The biaxial strain in the (001) plane at which the strain normal to the plane of MnIr (P4/mmm) equals −1.854 % within 0.200 % is sought. Calculations are carried out with LDA in VASP 6.6.1. Runs are restricted to the settings -2.4, -1.2, +1.2 and +2.4 %.

A first calculation at −2.4 % yields 1.947 %. Because a crystal that is stretched in a plane usually gets thinner across it and the current value is too high, −1.2 % is chosen for the next run. It yields 0.982 %. The last two runs are joined by a straight line, which meets the target at roughly +2.3 %. A run at +2.4 %, the nearest available setting, yields −1.885 %. With this result inside the tolerance, the search is complete after three runs.